**Search over biaxial strain in the (001) plane for a chosen mean nearest-neighbour distance in VW2 (Fmmm)**

The question is which biaxial strain in the (001) plane gives VW2 (Fmmm) a mean nearest-neighbour distance of 2.6850 Å, within 0.0010 Å. It is answered by calculations with RPBE, carried out in VASP 6.6.1. Calculations are available only at the following settings: -1.6, -0.8, 0, +0.8 and +1.6 %.

At +0.8 %, the first run yields 2.6667 Å.
Too low so far. To find out which way to move, a second run is made at 0 %, and it yields 2.6718 Å.
A straight line through the last two runs reaches the target at about -2.07 %. The nearest available setting is -1.6 %, which gives 2.6843 Å.
This is within the tolerance, and the search ends after three runs.